Using r2SCAN in VASP 6.6.1, we calculate the work function of 10 films with (0001) faces one at a time until one reaches 4.40 eV, within 0.05 eV. The mean nearest-neighbour distance of every candidate is already known from earlier calculations and is collected below.

| candidate | crystal structure | film | mean nearest-neighbour distance (Å) |
|---|---|---|---|
| Ag(0001) | hcp | 11.8 Å | 2.8996 |
| ScSn3(0001) | P6_3/mmc | 11.3 Å | 3.1178 |
| LiAg(0001) | – | 10 Å, Ag at the surface | 2.7023 |
| In(0001) | hcp | 13.2 Å | 3.2729 |
| Zr3Al(0001) | P6_3/mmc | 7.5 Å | 2.9930 |
| Ni3S2(0001) | R32 | 9.3 Å | 2.2087 |
| Zr3N2(0001) | R-3c | 10.4 Å | 2.1790 |
| LiSc(0001) | – | 10 Å, Sc at the surface | 3.0527 |
| TiNi3(0001) | P6_3/mmc | 6.2 Å | 2.4779 |
| BaPb3(0001) | R-3m | 22.6 Å | 3.3742 |

Among films with (0001) faces, a larger mean nearest-neighbour distance has mostly gone together with a smaller work function in earlier results, and the search makes use of this.

For TiNi3(0001), the first candidate, the calculated work function is 5.01 eV.

Since the value is too high, we move to a crystal with a larger mean nearest-neighbour distance, namely Ag(0001) at 2.8996 Å. Its result is 4.42 eV.

That crystal meets the target within the tolerance, so the search concludes here, having taken two runs.